Selecting crystals that contain aluminium by Young's modulus

Which of 16 crystals that contain aluminium has a Young's modulus of 372 GPa, within 9 GPa? Candidates are calculated one after another with PET-OMAD-S in UPET 0.3.1.

Each candidate's formation energy, taken from earlier calculations, is shown in the following table.

```json
[
  {"candidate": "GaAlSb2 (P-4m2)", "formation energy (eV/atom)": -0.1182},
  {"candidate": "Al2Ga2InSb5 (Cm)", "formation energy (eV/atom)": -0.1054},
  {"candidate": "AlInBi2 (P3m1)", "formation energy (eV/atom)": 0.0970},
  {"candidate": "Sc6AlN7 (R-3m)", "formation energy (eV/atom)": -1.9700},
  {"candidate": "Ga3AlN4 (Pm)", "formation energy (eV/atom)": -0.8299},
  {"candidate": "TiAl6W (P4/mmm)", "formation energy (eV/atom)": -0.2769},
  {"candidate": "NbAl2Ru (I-4m2)", "formation energy (eV/atom)": -0.3546},
  {"candidate": "ScAlGaBP4 (Pm)", "formation energy (eV/atom)": -0.4075},
  {"candidate": "AlCuRh2 (P4/mmm)", "formation energy (eV/atom)": -0.5160},
  {"candidate": "Al4AsPS3 (P-6m2)", "formation energy (eV/atom)": -0.4925},
  {"candidate": "Ta2NbAl2W3 (C2)", "formation energy (eV/atom)": -0.1001},
  {"candidate": "AlAg8 (I4/mmm)", "formation energy (eV/atom)": -0.0373},
  {"candidate": "InAlSb2 (R3m)", "formation energy (eV/atom)": -0.0835},
  {"candidate": "YScAl2As4 (R-3m)", "formation energy (eV/atom)": -0.8126},
  {"candidate": "Al3PN2 (P3m1)", "formation energy (eV/atom)": -0.8962},
  {"candidate": "Al3Ga2SbAs4 (R3m)", "formation energy (eV/atom)": -0.2978}
]
```

In earlier results for crystals that contain aluminium, crystals whose formation energy is higher mostly had a lower Young's modulus. The search follows this rule within the family. InAlSb2 comes first. Its Young's modulus is 63 GPa. The value is below the target. A candidate with a lower formation energy, Sc6AlN7 at -1.9700 eV/atom, gives 370 GPa. The search ends here, since this crystal meets the target of 372 GPa.